## Identifying a crystal of suitable density of states at the Fermi level among crystals of space group I-4m2

The task is to identify which of 8 crystals of space group I-4m2 reaches a density of states at the Fermi level of 0.15 states/eV per atom within 0.02 states/eV per atom. Calculations with PBEsol in Quantum ESPRESSO treat one candidate at a time.

The table below lists the mean nearest-neighbour distance of every candidate, taken from earlier calculations.

```json
[
  {"candidate": "TaAl2Ir", "mean nearest-neighbour distance (Å)": 2.7307},
  {"candidate": "Mg2NbBiN4", "mean nearest-neighbour distance (Å)": 2.2000},
  {"candidate": "TaAl2Ni", "mean nearest-neighbour distance (Å)": 2.6681},
  {"candidate": "Mg2BiSbN4", "mean nearest-neighbour distance (Å)": 2.2893},
  {"candidate": "Mg2VBiN4", "mean nearest-neighbour distance (Å)": 2.1514},
  {"candidate": "Mg2TaBiN4", "mean nearest-neighbour distance (Å)": 2.1904},
  {"candidate": "TaAl2Co", "mean nearest-neighbour distance (Å)": 2.6922},
  {"candidate": "TaAl2Cu", "mean nearest-neighbour distance (Å)": 2.6414}
]
```

Earlier results for crystals of space group I-4m2 show that those with a larger mean nearest-neighbour distance mostly have a higher density of states at the Fermi level. This guides the choice of candidates.

First, TaAl2Cu is calculated, giving a density of states at the Fermi level of 0.73 states/eV per atom. Because the result is too high, Mg2TaBiN4 is calculated next. Its mean nearest-neighbour distance of 2.1904 Å is smaller, and it yields 0.09 states/eV per atom. A linear estimate from the last two results puts the target near a mean nearest-neighbour distance of 2.2327 Å. The nearest remaining candidate is Mg2NbBiN4 (2.2000 Å), which yields 0.14 states/eV per atom. The target of 0.15 states/eV per atom is met by Mg2NbBiN4 at 0.14 states/eV per atom. In total, three runs were needed.